This part of the work searches over biaxial strain in the (100) plane for Bi2SeO2 (I4/mmm) until its density matches 9.32 g/cm³ to within 0.02 g/cm³, using LDA calculations in CP2K. Runs are only possible at 0, +1, +2 and +3 %.

At 0 %, the starting point, the result is 9.69 g/cm³. So far the result is too high. Since stretching a crystal usually lowers its density, we moved to +1 % next, and that gave 9.57 g/cm³.

Following a straight line through the last two runs, the target should be near +3.1 %. At +3 %, the nearest setting available, we get 9.33 g/cm³. We are now within the tolerance of the target, so no further runs are needed. In total the search took three runs.